This search looks for a crystal with a band gap of 0.668 eV, within 0.040 eV, among 13 crystals that contain germanium. Each candidate in turn gets a G0W0@PBE calculation in VASP. Before these calculations, we relax all crystal structures with rev-vdW-DF2.

Below, each candidate appears with its known mean atomic mass.

| candidate | mean atomic mass (u) |
|---|---|
| GeBi3SbTe7 (P3m1) | 143 |
| ScGe2SbS5 (P3m1) | 52 |
| GeSnS2 (Pmc2_1) | 64 |
| GePbO2 (P4mm) | 78 |
| ScGe2SbTe5 (P3m1) | 106 |
| GeTe (R3m) | 100 |
| Ge3SnSe4 (Pm) | 82 |
| Ge2Sn2Te3Se (Pm) | 106 |
| Ge2BiSbTe5 (P3m1) | 124 |
| ZnGeO2 (Cmc2_1) | 43 |
| GeSnSe2 (Pmn2_1) | 87 |
| Ge3PbSe3S (Pm) | 87 |
| Sc2Ge2S5 (P-3m1) | 44 |

The choice follows a trend in earlier results for crystals that contain germanium: where the mean atomic mass is higher, the band gap is mostly smaller. For the first candidate, Ge2BiSbTe5, the calculation yields a band gap of 0.535 eV. Too low, so we turn to ScGe2SbTe5, whose mean atomic mass of 106 u is lower. It gives 0.564 eV. To bring the result up toward the target, we choose a lower mean atomic mass: GeTe with 100 u, giving 0.676 eV. This crystal is the one the search looks for, so the search ends here.